Which of 14 zinc vacancies comes to a defect formation energy of 3.75 eV, give or take 0.10 eV? To find out, r2SCAN calculations in VASP are run for one candidate at a time.

Earlier calculations have already provided the outward shift of the neighbours of every candidate, summarised in the table that follows.

```
candidate   crystal structure                                               defect  mean outward shift of neighbours (Å)
TiZn2O4                P4_322           Zn vacancy (6-fold site), cell of 27 atoms                                 0.115
Zn2TeS                    R3m  Zn vacancy (next to 3 S and 1 Te), cell of 27 atoms                                 0.055
ZnO                 rock salt                         Zn vacancy, cell of 31 atoms                                 0.150
ZnN2O6                   Pa-3                         Zn vacancy, cell of 35 atoms                                 0.099
ZnCdO2                   P3m1           Zn vacancy (site 1 of 2), cell of 31 atoms                                 0.205
MgZn4O5                    Cm           Zn vacancy (site 3 of 4), cell of 29 atoms                                 0.209
Zn2SeS                    R3m  Zn vacancy (next to 3 S and 1 Se), cell of 27 atoms                                −0.022
Mg3Zn5S8                   Pm           Zn vacancy (site 5 of 5), cell of 31 atoms                                 0.097
ZnSnN2                    R3m                         Zn vacancy, cell of 27 atoms                                 0.183
ZnHgSe2                   R3m                         Zn vacancy, cell of 27 atoms                                −0.059
ScZnInO4                  R3m                         Zn vacancy, cell of 27 atoms                                 0.266
ZnCdSe2                   R3m                         Zn vacancy, cell of 27 atoms                                −0.030
Mg3Zn3SeS5               P3m1           Zn vacancy (next to 4 S), cell of 35 atoms                                 0.079
Zn4Si3GeN8                 P1           Zn vacancy (site 1 of 4), cell of 31 atoms                                 0.125
```

Earlier results for zinc vacancies point to a tendency for the defect formation energy to be higher when the outward shift of the neighbours is larger, and the search makes use of this. The calculation for the Zn vacancy in ScZnInO4, the first candidate, yields a defect formation energy of 6.12 eV. Since the result lies above the target, the next candidate should have a smaller outward shift of the neighbours. The crystal the Zn vacancy in Mg3Zn3SeS5, with 0.079 Å, gives 4.66 eV. Following a straight line through the last two results, the target should lie at an outward shift of the neighbours of about −0.038 Å. The nearest candidate still available is the Zn vacancy in ZnCdSe2, with −0.030 Å, and it gives 3.69 eV. The result lies within the allowed deviation from the target, and this crystal ends the search.